The task is to pick out, among 12 crystals that contain germanium, one with a minimum direct gap of 0.45 eV, within 0.08 eV. Each candidate is calculated in turn with GLLB-SC in GPAW. The crystal structures used here had previously been brought to equilibrium with rev-vdW-DF2.

The mean atomic mass of all candidates is already available and is shown below.

| candidate | structure | mean atomic mass (u) |
|---|---|---|
| MgGeO2 | Pnma | 32.2 |
| Ge2NF | Aem2 | 44.6 |
| Ge2As2Te5 | P-3m1 | 103.7 |
| GeSnS2 | Pmn2_1 | 63.9 |
| GeSn3O4 | C2/m | 61.6 |
| Ge2BrN | Pmn2_1 | 59.8 |
| Ge2SbAsSe5 | P3m1 | 81.9 |
| GeBi3SbSe7 | P3m1 | 114.5 |
| GePbSeS | Pm | 97.7 |
| YGe2SbTe5 | P3m1 | 110.4 |
| Ge3SnSe2S2 | Imm2 | 69.8 |
| Ge2SbAsTe5 | P3m1 | 108.9 |

The choice is guided by a trend seen in earlier results for crystals that contain germanium: those with a higher mean atomic mass mostly have a smaller minimum direct gap. To start with, Ge3SnSe2S2 is calculated and gives 0.63 eV. Being too high, the result points towards a higher mean atomic mass, so Ge2SbAsSe5 is tried next. Its mean atomic mass is 81.9 u, and it yields 0.42 eV. That is within the tolerance, so this crystal is the one the search was looking for, found after two runs.